Question: which of these 12 crystals of space group P6_3/mmc reaches an electronic permittivity of 6.30, within 0.20? We answer it with PBEsol in VASP, one candidate per run. For each candidate, the band gap is known from earlier work. Here are the values.

```
candidate,band gap (eV)
LaScO3,3.23
Rb2S,2.04
Al5C3N,1.36
RbZnCl3,4.09
GaInO3,1.51
CsLiS,2.30
AlAuO2,0.72
RbBr,4.11
LiNbO2,1.66
LiGaC,1.04
Na2S,1.70
AlAuS2,1.40
```

This rule holds for crystals of space group P6_3/mmc in earlier results: if the band gap is larger, the electronic permittivity is mostly lower. It guides the search.

The search begins with CsLiS, which gives 4.04. This falls short. We try AlAuS2, with a smaller band gap of 1.40 eV. It gives 8.07. A straight line through the last two results reaches the target at a band gap of about 1.80 eV. The nearest remaining candidate is Na2S, with 1.70 eV. We get 4.20. We draw a straight line through the last two results. It points to a band gap of about 1.54 eV. The closest remaining crystal is GaInO3 (1.51 eV). Its result is 4.54. Result of the search: none. The wanted crystal should have a band gap above 1.40 eV and below 1.51 eV. This follows from the search rule and the results so far. But no candidate we have not yet tried is in that range. The closest we got was 4.54, for GaInO3.